At which pressure does the density of Hf2Ti2AlN3 (P-3m1) come to 9.21 g/cm³? We accept results within 0.03 g/cm³. The calculations use PET-OMat-S in UPET. The runs are limited to 0, 4, 8 and 16 GPa.

The first run is at 0 GPa. It gives 8.57 g/cm³.
The result was too low, so the setting had to change. From physics, pressure raises the density. This points to 4 GPa, which gave 8.75 g/cm³.
A straight line through the last two runs reaches the target at about 14.2 GPa. The nearest setting we can use is 16 GPa. It gives 9.22 g/cm³.
This is within the tolerance of the target, so the search ends.